**Selecting the biaxial strain in the (001) plane for a given density in AlF3 (ReO3 type)**

The aim is to determine the biaxial strain in the (001) plane at which the density of AlF3 (ReO3 type) reaches 3.155 g/cm³ to within 0.010 g/cm³. The question is addressed through calculations with LDA in VASP. Runs were possible at -3, -2, -1 and 0 % only, and the discussion below is confined to these settings.

Beginning at 0 %, the first run returns 3.065 g/cm³.
At -1 %, the calculation gives 3.119 g/cm³. This setting was selected because the preceding value was too low and because stretching a crystal usually lowers its density.
From the last two runs, a linear estimate gives about -1.7 %. Of the available settings, -2 % lies closest, and it yields 3.175 g/cm³.
A linear interpolation between the results for -2 % and -1 % suggests that the target of 3.155 g/cm³ would be reached at approximately -1.6 %. These two settings are neighbours, however, and neither yields a result within the tolerance, so the search ends without a match. The closer of them is -2 %, with 3.175 g/cm³.

The table that follows records each run in turn, from the first to the last.

| strain (%) | density (g/cm³) |
|---|---|
| 0 | 3.065 |
| -1 | 3.119 |
| -2 | 3.175 |